Searching crystals of three elements for a given density

Among 11 crystals of three elements, the goal is a density of 5.852 g/cm³, within 0.300 g/cm³. Candidates are calculated individually with PBEsol using GPAW 26.7.0.

The table below lists the mean atomic mass of each candidate, which is known in advance.

\begin{tabular}{lrr}
\hline
candidate & structure & mean atomic mass (u) \\
\hline
Au2PbO4 & I4\_1/a & 95.0 \\
YNbPt2 & Amm2 & 143.0 \\
Mg2SeS & P-4m2 & 39.9 \\
Ba2SiGe & Amm2 & 93.8 \\
CdSnAs2 & P-4m2 & 95.2 \\
Sb2TeS2 & I4/mmm & 87.0 \\
NaLi7Se4 & P-43m & 32.3 \\
GaCuF4 & R-3m & 34.9 \\
ScTiO3 & cubic perovskite & 28.2 \\
TiV4Si3 & I4/mcm & 42.0 \\
KTlCl2 & P-3m1 & 78.6 \\
\hline
\end{tabular}

Among crystals of three elements, the earlier results show a trend: a higher mean atomic mass mostly comes with a higher density. This tells us where to look. Starting with YNbPt2, the calculated density is 12.631 g/cm³. Too high, so the next choice is KTlCl2, whose mean atomic mass is lower at 78.6 u. The result is 4.225 g/cm³. Drawing a straight line through the last two points, the target corresponds to a mean atomic mass near 91.1 u. The nearest remaining crystal is Ba2SiGe (93.8 u), which gives 5.009 g/cm³. This is too low. Going to a higher mean atomic mass leads to CdSnAs2, at 95.2 u, which gives 5.680 g/cm³. That is within tolerance, so this crystal is the answer to the search.